Matching a required volume per atom within crystals that contain silicon

The search covers 10 crystals that contain silicon. Target: a volume per atom of 44.61 Å³, tolerance 0.60 Å³. Each candidate is calculated separately with PET-MAD-S 1.6 in UPET. Known mean atomic mass for all candidates:

```
candidate	structure	mean atomic mass (u)
Rb3SiH7	P4/mbm	26.50
Si3Ge4Sn	P3m1	61.69
ZrSi3	I4/mmm	43.87
TaWSi4	C2/m	79.52
SiGe3Sn4	P3m1	90.10
Nb2SiC	Pmmn	56.48
Zr2TaSiC4	P3m1	54.94
LaRh3Si2	P6/mmm	83.97
Cs2SiTe4	P-1	114.90
TaSiC2	Pm	58.26
```

Within crystals that contain silicon, earlier results link a higher mean atomic mass to a larger volume per atom in most cases. The selection relies on this. Starting with Zr2TaSiC4, the calculated volume per atom is 14.29 Å³. The last value is too low. Moving to a higher mean atomic mass, the next candidate is Cs2SiTe4, with 114.90 u. It gives 44.74 Å³. This crystal is the one sought. The search is complete.